### Finding a crystal with a chosen static permittivity among crystals that contain fluorine

Among 11 crystals that contain fluorine, I looked for one with a static permittivity of 5.0, within 0.4. I calculated the static permittivity with LDA in Quantum ESPRESSO, one candidate at a time.

For reference, this table shows the band gap of each candidate from earlier calculations.

```
candidate     structure  band gap (eV)
PbF2           fluorite            4.3
LiF           rock salt            9.8
Ba3CdF8           Pm-3m            4.5
BaHF       half-Heusler            3.4
CsHF2            I4/mcm            6.4
H4NF             P6_3mc            6.0
BaLiTeF          P4/nmm            2.5
CaClF            P4/nmm            5.3
BaClF      half-Heusler            5.8
LiF            wurtzite            7.9
MgF2             rutile            7.1
```

Earlier results show that, among crystals that contain fluorine, a larger band gap mostly goes with a lower static permittivity. This guided which candidate I tried next. I started with CsHF2, whose static permittivity came out as 6.1. Too high. I picked LiF (wurtzite) next, with a larger band gap of 7.9 eV, and obtained 4.2. Following a straight line through the last two results leads to a band gap of about 7.3 eV. I ran MgF2, the nearest remaining candidate at 7.1 eV, and obtained 5.2. Since this result is within the tolerance, I stopped here. This is the crystal the search was for.